The question here is which of 17 crystals that contain nitrogen has a minimum direct gap of 7.1 eV, within 0.2 eV. The minimum direct gap is calculated one candidate at a time with mBJ in VASP 6.6.1. The crystal structures used here had been relaxed beforehand with PBEsol.

The following table lists the candidates together with their known mean atomic mass.

\begin{tabular}{lrr}
\hline
candidate & structure & mean atomic mass (u) \\
\hline
Sc3AlGaN5 & Cm & 30 \\
ScAlB2N4 & Pm & 19 \\
Al2InN3 & I-4m2 & 35 \\
Sc2GaIn2N5 & Imm2 & 46 \\
Sc2GaN3 & I4/mmm & 34 \\
ScAlN2 & Pmmn & 25 \\
Sc4InN5 & C2/m & 36 \\
AlN & WC type & 20 \\
BeSiN2 & I-42d & 16 \\
Sc2InN3 & P3m1 & 41 \\
Ga3AlN4 & P-43m & 37 \\
YAl2InN4 & I-4 & 39 \\
AlB5N6 & R3 & 14 \\
Al2InN3 & Immm & 35 \\
AlBN2 & Pmn2\_1 & 16 \\
MgGeN2 & R3m & 31 \\
BN & zinc blende & 12 \\
\hline
\end{tabular}

Earlier results for crystals that contain nitrogen show that those with a higher mean atomic mass mostly have a smaller minimum direct gap. This guides the choice of the next candidate. The search begins with YAl2InN4. Its calculated minimum direct gap is 3.4 eV. This is too low, so a crystal with a lower mean atomic mass is next: AlN, whose mean atomic mass is 20 u. It gives 2.9 eV. The result for AlN moved away from the target, against the rule of thumb. The mean atomic mass is evidently not all that counts, and the search continues. To bring the value up, we go to a lower mean atomic mass. The candidate BN, at 12 u, gives 10.3 eV. Since the value is too high, the next candidate is ScAlB2N4, with a higher mean atomic mass of 19 u. Its result is 3.5 eV. Since the value is too low, the next candidate is BeSiN2, with a lower mean atomic mass of 16 u. Its result is 5.1 eV. Following a straight line through the last two results, the target should lie near a mean atomic mass of 12 u. The closest remaining candidate, AlB5N6 at 14 u, gives 7.1 eV. Since this is within the tolerance of the target, no further crystals need to be examined.